Among 11 films that contain lead, which one reaches an ionisation energy of 4.35 eV within 0.04 eV? WC calculations in GPAW test one candidate at a time. All structures come from an earlier relaxation with PBEsol.

The table gives the band gap of the candidates, known from earlier calculations.

```
candidate,crystal structure,film,band gap (eV)
Pb2SeS(110),P4/mmm,9.0 Å,0.584
SnPbTe2(11-20),R-3m,9.0 Å,0.693
Ge2PbSe3(001),–,"9 Å, Ge at the surface",0.605
BaSnPbO4(001),–,"13 Å, Pb at the surface",2.332
Sn2PbSe3(001),–,"9 Å, Sn at the surface",0.233
Ca6Pb4S5F10(11-20),–,"10 Å, Pb at the surface",2.250
Sn2Pb3Te3Se2(010),Imm2,12.5 Å,0.529
PbSe(001),–,"9 Å, Pb at the surface",0.646
PbCl2(100),Pnma,7.5 Å,2.745
Mg2PbSe3(001),–,"9 Å, Mg at the surface",0.304
BaPbH6(11-20),R-3m,7.2 Å,0.478
```

For films that contain lead, earlier results link a larger band gap to a higher ionisation energy in most cases. The choice of the next candidate follows this trend.

Starting with BaSnPbO4(001), the result is 5.18 eV. Too high, so the search moves to a smaller band gap. The choice is Pb2SeS(110), with 0.584 eV, which gives 4.34 eV. This crystal meets the target of 4.35 eV within the tolerance and is the one that was looked for.